To find the biaxial strain in the (001) plane at which Co3SiSn3 (Cm) attains a volume per atom of 16.39 Å³, within 0.03 Å³, we performed a series of PET-OMAD-S calculations with UPET. Since runs are possible only at -1, 0, +1 and +2 %, the answer is restricted to these values.

We began at 0 %, where the calculation yields 16.16 Å³. It is known that stretching a crystal usually gives it more volume. As the current result was too low, this pointed to +2 % as the next setting, and the run there gave 16.47 Å³. As the target is bracketed by 0 % and +2 %, we next calculated at +1 %, which lies between them, and found 16.30 Å³. The search ended without a suitable setting. The results for the neighbouring settings +1 % and +2 % bracket the target of 16.39 Å³, but neither lies within the tolerance. The closer of the two is +2 %, at 16.47 Å³, and linear interpolation between them places the target at about +1.5 %.